The aim is to find, among 11 crystals that contain lead, a crystal with a minimum direct gap of 1.07 eV, allowing 0.10 eV. Calculations with r2SCAN in VASP are done for one candidate after another. All calculations start from crystal structures that were first relaxed with PBE. Each candidate's mean atomic mass, known beforehand, appears in the table below.

| candidate | structure | mean atomic mass (u) |
|---|---|---|
| ZrHfPb2O6 | Cm | 78.01 |
| SrZr2PbO6 | P4/mmm | 57.33 |
| Pb2SeS | Pmm2 | 131.36 |
| BaHgPbSe3 | P-6 | 130.34 |
| MgPbF4 | Pmn2_1 | 51.25 |
| YPbPTe | P4/mmm | 113.67 |
| Sc2SnPbO6 | R3 | 51.18 |
| Si5PbN8 | R-3m | 32.83 |
| HfSn2Pb3O9 | Cmmm | 78.77 |
| SnPb2Se2S | P3m1 | 120.52 |
| SrTi2PbO6 | P4/mmm | 48.65 |

Earlier results give a useful pointer here: among crystals that contain lead, those with a higher mean atomic mass tend, in most cases, to have a smaller minimum direct gap.

Starting with MgPbF4, we obtain a minimum direct gap of 5.21 eV. This is too high, so a crystal with a higher mean atomic mass is chosen next: Pb2SeS, with a mean atomic mass of 131.36 u. It gives 0.76 eV. A straight line through the last two results puts the target at a mean atomic mass of about 125.78 u. Among the remaining candidates, BaHgPbSe3 comes nearest, at 130.34 u, and it gives 1.23 eV. After three runs, the search closes without finding the crystal it was looking for. Judging from the results and the guiding rule, that crystal should have a mean atomic mass somewhere between 130.34 u and 131.36 u, yet no remaining candidate lies in this interval. The nearest value obtained was 1.23 eV, for BaHgPbSe3.